At which pressure does the density of RbPb2I5 (I4/mcm) reach 6.82 g/cm³, within 0.07 g/cm³? Calculations with PBEsol in VASP 6.6.1 answer this. Runs are possible only at 0, 2, 4 and 6 GPa.

Run 1 at 0 GPa: 6.20 g/cm³. So far the value is too low. Given that pressure raises the density, 4 GPa is run next and produces 7.24 g/cm³. The last two runs give a linear estimate of about 2.4 GPa, so the next run is at 2 GPa, the nearest available setting. It gives 6.83 g/cm³. The result lies within the tolerance of the target, and the search stops after three runs.